The aim of this experiment is to find the biaxial strain in the (0001) plane at which AlGa2As3 (P3m1) has a mean nearest-neighbour distance of 2.4575 Å, with a tolerance of 0.0006 Å. The runs use PBEsol in VASP. Calculations are available only at the following settings: -1.5, 0, +1.5 and +3 %.

The first run, at 0 %, gives 2.4524 Å. So far the result is too low. It is known that stretching a crystal usually moves its atoms apart. The search therefore continues with +3 %, and the calculation returns 2.4594 Å. A straight line through the last two runs reaches the target at about +2.2 %. The nearest available setting is +1.5 %, which gives 2.4578 Å. With this the target of 2.4575 Å is met within the tolerance, and the search is complete.